# Adjusting the strain along the line at right angles to a shortest lattice vector under uniaxial stress to reach a wanted maximum atomic spin moment in VSbSe4 (single layer)

The maximum atomic spin moment of VSbSe4 (single layer) depends on the strain along the line at right angles to a shortest lattice vector under uniaxial stress. We look for the strain along the line at right angles to a shortest lattice vector under uniaxial stress at which it equals 0.408 μB, within 0.010 μB. All runs use PBEsol in VASP. The allowed settings are -1.6, -0.8, 0, +0.8 and +1.6 %, and no others.

We begin at 0 %. The result is 0.324 μB. We are below the target. To find the direction, we make a second run at -0.8 %. It yields 0.220 μB. We draw a straight line through the last two results. It meets the target near +0.65 %. We run at +0.8 %, the closest setting, and get 0.380 μB. The last step went the right way, but not far enough. We continue to +1.6 %. This gives 0.412 μB. The tolerance is met. The search took four runs. If we interpolate between the runs, the exact value 0.408 μB lies at roughly +1.500 %.